## Finding a target density among crystals of three elements

We look for a crystal with a density of 3.60 g/cm³, within 0.20 g/cm³. There are 14 crystals of three elements to choose from. Each candidate is calculated on its own, with LDA in CP2K. For every candidate, the mean atomic mass is known in advance. Here it is.

| candidate | structure | mean atomic mass (u) |
|---|---|---|
| Si3CO8 | Fmm2 | 18.69 |
| Al3P2N | Imm2 | 26.15 |
| Hg5Se4S | R3m | 135.09 |
| SiGe3C2 | P3m1 | 45.00 |
| Cu3Ag3Sn2 | Pmm2 | 93.96 |
| MoPBr | P-6m2 | 68.94 |
| In4As3P | Amm2 | 89.38 |
| Zr2CN | R-3m | 52.12 |
| Hg5Te4S | Imm2 | 154.54 |
| SnPb3Te4 | Cmmm | 156.34 |
| Sb2TeSe2 | R-3m | 105.81 |
| GaIn3N4 | Cm | 58.78 |
| TiMoN | I-4m2 | 52.61 |
| Ge4SeS3 | Pm-3m | 58.21 |

Which candidate comes next? For crystals of three elements, earlier results help. A higher mean atomic mass there mostly means a higher density.

For Sb2TeSe2, the first candidate, the density is 6.44 g/cm³. The value is above the target. So the next crystal should have a lower mean atomic mass. SiGe3C2 has 45.00 u, and it gives 5.11 g/cm³. This is too high. So we pick a crystal with a lower mean atomic mass: Si3CO8, with 18.69 u. It gives 2.04 g/cm³. A straight line through the last two results puts the target at a mean atomic mass of about 32.06 u. Of the crystals left, Al3P2N comes nearest, with 26.15 u. It gives 2.70 g/cm³. After four runs, no crystal was found. The results point to a mean atomic mass from 26.15 u to 45.00 u. None of the remaining candidates falls in this window. Al3P2N came closest, at 2.70 g/cm³.